The question here concerns SiC (R3m): for what biaxial strain in the (0001) plane is its volume per atom equal to 10.41 Å³, within 0.02 Å³? I address it with PBEsol, as implemented in VASP. Calculations are available only at the following settings: -1, -0.5, 0, +0.5 and +1 %.

The run at 0 %, with which I began, gives 10.35 Å³.

It is known that stretching a crystal usually gives it more volume. With the current value too low, this points me towards +0.5 %, where the result is 10.44 Å³. I have to conclude that none of the available settings is within the tolerance. The results for the neighbours 0 % and +0.5 % bracket the target of 10.41 Å³. Of these, +0.5 % comes closest, giving 10.44 Å³. A straight line through the two results would meet the target at roughly +0.33 %.